The goal is the strain along [001] under uniaxial stress that brings the transverse strain of RuGe (CsCl type) to 0.40 %, with a tolerance of 0.06 %. The runs use PET-OMat-S in UPET 0.3.1. Our setup supports runs at -2.4, -1.2, +1.2 and +2.4 % only.

The first run, at -2.4 %, gives 0.57 %.

The value so far is too high. Since a crystal that is stretched in one direction usually shrinks across it, the search moves to -1.2 %, which gives 0.28 %.

Between -2.4 % and -1.2 % there is no further setting, and the target of 0.40 % sits between their results. Neither is within the tolerance. The search reports -1.2 % as the closest, at 0.28 %, and estimates by a straight line that the target lies near -1.7 %.